The target is a density of 4.26 g/cm³ for KZnF3 (cubic perovskite), with a tolerance of 0.03 g/cm³. The setting varied is the pressure. Each run uses PBEsol in the unnamed plane-wave code. Calculations are available only at -2, -1, 0, 0.3, 0.7, 1.5, 3, 5, 7.5 and 10 GPa.

The search starts at 0 GPa. The result is 4.03 g/cm³. A result that is too low calls for a change of setting. The change is chosen because pressure raises the density. 1.5 GPa is taken next. It yields 4.10 g/cm³.

A straight line through the last two runs reaches the target at about 4.93 GPa. The nearest available setting is 5 GPa. It gives 4.26 g/cm³. The result matches the target of 4.26 g/cm³ within the tolerance. No further run is needed.